Band gap among crystals of space group P4_2/mnm

Among 10 crystals of space group P4_2/mnm, one with a band gap of 0.8 eV, within 0.2 eV, was sought. Candidates were calculated one after another with HSE06, using VASP. The calculations used structures previously relaxed with r2SCAN. For all candidates, the mean atomic mass was known beforehand:

```
candidate,mean atomic mass (u)
Tl3Fe,167.2
SiC,20.0
In3Os,133.7
ZnO,40.7
Ge,72.6
GaSb,95.7
AlP,29.0
GaN,41.9
AlN,20.5
NiF2,32.2
```

In earlier results for crystals of space group P4_2/mnm, those with a higher mean atomic mass tended to have a smaller band gap. Candidates were chosen with this in mind.

1. The search began with AlN, which gave 5.2 eV.
2. The value lay above the target, so In3Os, with a higher mean atomic mass (133.7 u), followed. It gave 0.8 eV.

As this crystal met the target of 0.8 eV, it was taken as the result of the search.